### Adjusting strain along [100] under uniaxial stress to reach a set uniaxial stress for TiNbSi4 (F222)

Aim: find the strain along [100] under uniaxial stress at which TiNbSi4 (F222) has a uniaxial stress of −3.0 GPa, within 0.5 GPa. Calculations with PBE in CP2K. The calculations can be done at -1.6, -0.8, +0.8 and +1.6 % and at no other settings.

The first calculation, at +0.8 %, yields 2.6 GPa.

With the value too high, −0.8 % is taken next, since more stretching needs more tensile stress. Obtained: −2.7 GPa.

The target was −3.0 GPa, and this result is within tolerance. Done.